The pressure giving a band gap of 9.58 eV ± 0.03 eV for LiF (rock salt) is sought. Runs are made with PBEsol in VASP 6.6.1. No settings other than 0, 1.5, 3, 4.5 and 6 GPa can be run.

At 0 GPa, 9.09 eV is obtained.

The first run was made at an end of the available range and gave a value that was too low, so only settings on one side remain. 3 GPa was run next and gave 9.43 eV.

By a straight line through the two latest results, the target lies at about 4.3 GPa. The run at 4.5 GPa, nearest to it, gives 9.58 eV.

This falls within the tolerance, so no further settings were tried.